Which of 13 crystals of two elements has a minimum direct gap of 1.846 eV, within 0.100 eV? We answer this by calculating one candidate at a time with PBEsol in PySCF. Before these calculations, all structures were relaxed with PBE.

Each candidate is listed below with its mean atomic mass, which is known in advance.

```
candidate,mean atomic mass (u)
HfS2 (I-42d),80.9
Si3Ge (P-4m2),39.2
Si9Pb (I-4),46.0
HfC (zinc blende),95.3
TiO2 (P4_2/mnm),26.6
SrS (rock salt),59.8
AlP (zinc blende),29.0
InP (wurtzite),72.9
SnS2 (Fd-3m),60.9
SnO2 (P3_221),50.2
TiO2 (P4_2/nmc),26.6
Ge3N4 (P6_3/m),39.1
PbS (rock salt),119.6
```

Previous results for crystals of two elements suggest a rule we can use here: a higher mean atomic mass mostly comes with a smaller minimum direct gap. We pick candidates accordingly.

1. Run 1: TiO2 (P4_2/nmc), which gives 2.485 eV.
2. Too high. The next candidate should have a higher mean atomic mass, so we take Si9Pb, whose mean atomic mass is 46.0 u. Result: 0.976 eV.
3. Linear estimate from the last two points: a mean atomic mass of about 34.8 u. The closest remaining candidate is Ge3N4, at 39.1 u, and it yields 1.907 eV.

This value matches the target of 1.846 eV, so the crystal is the one sought, and we stop here.